## Tuning the transverse strain of Ca2Li2SbAs (Pmm2) by varying the strain along [100] under uniaxial stress

The task is to find the strain along [100] under uniaxial stress that gives Ca2Li2SbAs (Pmm2) a transverse strain of -0.120 % within 0.030 %. Each run is a PBE calculation in VASP. Calculations can only be done at -2.4, -1.2, +1.2 and +2.4 %.

At -2.4 %, the first calculation gives 0.348 %.

So far the value is too high. The next setting follows from the fact that a crystal that is stretched in one direction usually shrinks across it, which points to +1.2 %. Its result is -0.122 %.

This is close enough to -0.120 %, and the search ends after two runs.